Band gap of Zr3HfO8 (Pmmm) as a function of pressure

We determine, with PBE in GPAW, the pressure at which Zr3HfO8 (Pmmm) attains a band gap of 3.442 eV to within 0.006 eV. Calculations are available only at 0, 3, 6 and 9 GPa.

We begin at 0 GPa and obtain 3.360 eV. An end setting was tried first, and its result fell below the target. Settings on one side are left, so 3 GPa is run next, yielding 3.392 eV. The linear estimate is about 7.7 GPa. Its nearest available setting, 9 GPa, returns 3.452 eV. Bracketed by 3 GPa and 9 GPa, the target calls for a run at 6 GPa, which yields 3.423 eV. No available setting reaches the target of 3.442 eV within tolerance. The results for the neighbours 6 GPa and 9 GPa lie on either side, with 9 GPa closest at 3.452 eV. A straight line between them meets the target at about 8.0 GPa.

The following table collects all runs above, in order of execution.

```
pressure (GPa)	band gap (eV)
0	3.360
3	3.392
9	3.452
6	3.423
```